### Finding a crystal with a chosen density of states near the Fermi level among crystals that contain niobium

Out of 11 crystals that contain niobium, we look for one with a density of states near the Fermi level of 0.498 states/eV per atom, within 0.040 states/eV per atom, and compute the density of states near the Fermi level one candidate at a time with r2SCAN in GPAW 26.7.0. The table below collects the mean nearest-neighbour distance of each candidate, as earlier calculations give it.

```json
[
  {"candidate": "ZrTaNb2N4 (P3m1)", "mean nearest-neighbour distance (Å)": 2.207},
  {"candidate": "ZrHf2NbSi4 (Pmm2)", "mean nearest-neighbour distance (Å)": 2.664},
  {"candidate": "KYNb2O6 (I-42m)", "mean nearest-neighbour distance (Å)": 2.120},
  {"candidate": "NbAl3 (Cmmm)", "mean nearest-neighbour distance (Å)": 2.730},
  {"candidate": "Nb6AlGa (Pm-3)", "mean nearest-neighbour distance (Å)": 2.631},
  {"candidate": "NbWSiC (R3m)", "mean nearest-neighbour distance (Å)": 2.268},
  {"candidate": "NbRh (P4/mmm)", "mean nearest-neighbour distance (Å)": 2.793},
  {"candidate": "NbMoS3 (P2_1/m)", "mean nearest-neighbour distance (Å)": 2.420},
  {"candidate": "Ta3Nb5 (Pmmm)", "mean nearest-neighbour distance (Å)": 2.848},
  {"candidate": "Ta2Nb4CN2 (C2)", "mean nearest-neighbour distance (Å)": 2.163},
  {"candidate": "Nb6CoCu (Pm-3)", "mean nearest-neighbour distance (Å)": 2.589}
]
```

If we look at earlier results for crystals that contain niobium, a larger mean nearest-neighbour distance mostly comes with a higher density of states near the Fermi level. We choose the next candidate with that in mind. We begin with ZrTaNb2N4 and get 0.217 states/eV per atom. Since we're below the target, we try NbMoS3, with its larger mean nearest-neighbour distance of 2.420 Å. It gives 0.331 states/eV per atom. A straight line through the last two results puts the target at a mean nearest-neighbour distance of about 2.732 Å. Of the crystals left, NbAl3 comes nearest, at 2.730 Å, and gives 0.470 states/eV per atom. That is the one we want, so we stop the search after three runs.